**Finding the pressure that gives BiClO (P4/nmm) a chosen mean nearest-neighbour distance**

The aim is to find the pressure at which the mean nearest-neighbour distance of BiClO (P4/nmm) reaches 2.549 Å, within 0.002 Å. Calculations with PBE+D3(BJ) in VASP 6.6.1 answer this. The calculations are available only at the following settings: 0, 2, 4 and 6 GPa.

The search begins at 0 GPa, which gives 2.576 Å. The last result was too high. The correction follows from the fact that pressure usually brings the atoms closer together. The next run was made at 2 GPa. This gave 2.562 Å. A linear estimate puts the target at roughly 3.9 GPa. The nearest setting, 4 GPa, gives 2.549 Å. With this result, the target of 2.549 Å is met within the tolerance. The search is complete.